The search concerns 12 sheets that contain molybdenum. The aim is to find one with an ionisation energy of 5.00 eV ± 0.08 eV, calculating the candidates one at a time with PBE+D3(BJ) in VASP. The table lists the mean nearest-neighbour distance of each candidate, taken from earlier calculations.

```
candidate                     form  mean nearest-neighbour distance (Å)
MoSe2                     3 layers                               2.5290
WMoTe4                    2 layers                               2.7403
WMoO4                 single layer                               2.0377
MoTe2      turned 180°, Te over Mo                               2.7179
Mo3Se2S4              single layer                               2.4292
NbReMo2S8             single layer                               2.4008
Mo2TeS3                   2 layers                               2.4505
W3MoS8                single layer                               2.4077
MoTeS                     4 layers                               2.5164
WMo3S8                single layer                               2.4026
Ta2Mo2O11             single layer                               1.8142
WMo2Se2S4             single layer                               2.4286
```

The choice is guided by earlier results for sheets that contain molybdenum. In these, a larger mean nearest-neighbour distance mostly accompanies a lower ionisation energy.

The first candidate is MoTeS. Its ionisation energy comes out as 5.10 eV. A value above the target calls for a larger mean nearest-neighbour distance. The choice is MoSe2, whose mean nearest-neighbour distance is 2.5290 Å, and its result is 4.96 eV. The target was 5.00 eV. This crystal meets it within the tolerance, so the search stops here.